Task: find the pressure at which the elastic constant C33 of BeO (wurtzite) reaches 505 GPa, within 5 GPa. Calculations with PBEsol in Quantum ESPRESSO answer this. Runs are possible only at 0, 5, 10 and 20 GPa.

The first run, at 0 GPa, gives 476 GPa. Run one took an extreme setting and fell short. Settings on one side are all that is left. Trying 5 GPa gives 505 GPa. Here the search ends, since the result is within the tolerance.